Target: a minimum direct gap of 1.530 eV, within 0.030 eV. Candidates: 13 crystals that contain molybdenum. Method: G0W0@PBEsol in VASP 6.6.1, one calculation at a time. The geometries come from an earlier relaxation with PBE+D3(BJ).

The mean atomic mass of each candidate is already known:

| candidate | mean atomic mass (u) |
|---|---|
| Mo4Se3S5 (Pm) | 65.08 |
| WMoSe4 (P-6m2) | 99.28 |
| Mo2Te3Se (P3m1) | 108.95 |
| WMoTe4 (P-6m2) | 131.70 |
| WMoSe3S (Cm) | 91.46 |
| WMoSe4 (Pmma) | 99.28 |
| Mo2TeS3 (P3m1) | 69.28 |
| MoSe2 (R3m) | 84.63 |
| MoS2 (P6_3/mmc) | 53.36 |
| MoSeS (R3m) | 68.99 |
| WMoSe2S2 (Cm) | 83.64 |
| MoTeSe (P-6m2) | 100.84 |
| Mo2SeS3 (P3m1) | 61.18 |

For crystals that contain molybdenum, a higher mean atomic mass mostly goes with a smaller minimum direct gap. We use this to pick the next candidate.

The search begins with Mo2SeS3, whose minimum direct gap is 1.748 eV.

Since the result is too high, the next candidate has a higher mean atomic mass. This is Mo2TeS3, with 69.28 u. Its result: 1.378 eV.

Draw a straight line through the last two results. The target falls at a mean atomic mass of roughly 65.95 u. Next: Mo4Se3S5, with 65.08 u. It gives 1.514 eV.

The tolerance is met, so this is the crystal we wanted.